Which of the 14 crystals of space group Pm reaches an effective electron mass of 0.138 mₑ, within 0.020 mₑ? We answer this by calculating candidates one at a time with PBE in VASP.

For each candidate, the band gap is known from previous calculations, as listed below.

```
candidate,band gap (eV)
Si5PbN8,1.533
KAgH2O2,1.056
ZrHfSi2Ge2N8,2.015
Ga2BP3,0.742
GaIn5P6,0.475
Cs3TlPb4Br12,2.821
Zn3Be2Te3SeS,0.633
Zn3PbTe2Se2,0.864
Sr2AlIn3S8,2.404
Zn8Te3Se3S2,0.486
GaTlTeS,0.308
Mg4Zn4Te7Se,1.096
Si7SnC8,1.502
GaAl3As4,1.049
```

A useful guide comes from earlier results for crystals of space group Pm: where the band gap is larger, the effective electron mass is mostly larger as well.

A first run for Si7SnC8 yields 0.356 mₑ. Too high. We therefore moved to a smaller band gap and took Zn3Be2Te3SeS, with 0.633 eV. It yields 0.151 mₑ. Zn3Be2Te3SeS meets the target with 0.151 mₑ, after two runs.